Identifying a candidate with the required Young's modulus among crystals that contain gallium

Using UPET with PET-MAD-S 1.6, the Young's modulus is calculated for candidates from 12 crystals that contain gallium, one at a time, until one reaches 63.0 GPa within 9.0 GPa.

The mean nearest-neighbour distance of each candidate is known from earlier calculations and is listed below.

```
candidate       structure  mean nearest-neighbour distance (Å)
GaInTeS2               Cc                                2.400
GaCuS2               P3m1                                2.240
Al3Ga3BiSb3As2         Cm                                2.554
YAlGa2N4              R3m                                2.149
GaBSbN             Pmn2_1                                1.846
ScGa4In3N8             P1                                1.998
ScGaAu             P6_3mc                                2.679
AlGa4Sb5              R3m                                2.659
VGaO4                Cmmm                                1.875
YAlGa2N4            P-42m                                1.976
Al2GaInSb4            R3m                                2.683
AlGa2AsP2            P3m1                                2.381
```

Among crystals that contain gallium, a larger mean nearest-neighbour distance has mostly gone with a lower Young's modulus in earlier results. This trend is used to choose which candidate to try.

A first calculation, for ScGaAu, returns 105.6 GPa.

Since the result is above the target, Al2GaInSb4 is chosen next for its larger mean nearest-neighbour distance of 2.683 Å. Its result is 62.8 GPa.

This is the crystal that was sought, and the search ends here.